## Which of the crystals of space group Cmmm that contain oxygen has the wanted lattice parameter a

We look for a crystal with a lattice parameter a of 6.4554 Å within 0.0200 Å among 9 crystals of space group Cmmm that contain oxygen. Each candidate gets its own revPBE calculation in GPAW 26.7.0.

The candidates and their known mean atomic masses:

| candidate | mean atomic mass (u) |
|---|---|
| TiSiO4 | 23.3 |
| ZrSiO4 | 30.6 |
| HfSiO4 | 45.1 |
| TiSnO4 | 38.4 |
| GeSn3O8 | 46.4 |
| SiSn3O8 | 42.7 |
| SiGeO4 | 27.5 |
| Hf3SiO8 | 57.6 |
| GeSnO4 | 42.6 |

For crystals of space group Cmmm that contain oxygen, earlier results link a higher mean atomic mass mostly to a larger lattice parameter a. We pick candidates with this in mind.

We start with GeSn3O8, which gives 6.7250 Å. Since the value is too high, we choose ZrSiO4, with a lower mean atomic mass of 30.6 u, and obtain 6.4456 Å. This meets the target 6.4554 Å, so this crystal is the one we look for. The search ends after two runs.